The target is a density of states near the Fermi level of 1.10 states/eV per atom for Co (fcc), with a tolerance of 0.01 states/eV per atom. The setting varied is thickness of a film with (111) faces, and each point is calculated with PBE in Quantum ESPRESSO 7.5. No settings other than 6.1, 10.2, 14.2 and 18.3 Å can be run.

A first calculation at 14.2 Å returns 1.08 states/eV per atom.

The value is too low, but a single point gives no direction. At 6.1 Å the result is 1.25 states/eV per atom.

The results at 6.1 Å and 14.2 Å bracket the target. A run at 10.2 Å, in between, yields 1.10 states/eV per atom.

With the result this close to 1.10 states/eV per atom, within the tolerance, no further runs are needed. The search took three runs.